# Finding the pressure that gives TiPd4Ge (P-6m2) a chosen mean nearest-neighbour distance

The aim is to find the pressure that brings the mean nearest-neighbour distance of TiPd4Ge (P-6m2) to 2.5291 Å, to within 0.0020 Å. Calculations use AM05 in VASP 6.6.1. The available settings are 0, 3, 6 and 9 GPa, and runs are limited to these.

At 0 GPa, the first result is 2.5529 Å. So far the result is too high. Given that pressure usually brings the atoms closer together, 3 GPa is the natural next step, and it gives 2.5409 Å.

The linear estimate from the last two runs is about 6.0 GPa. At 6 GPa, the nearest setting available, the result is 2.5296 Å. That is close enough to the target of 2.5291 Å, and the search stops here.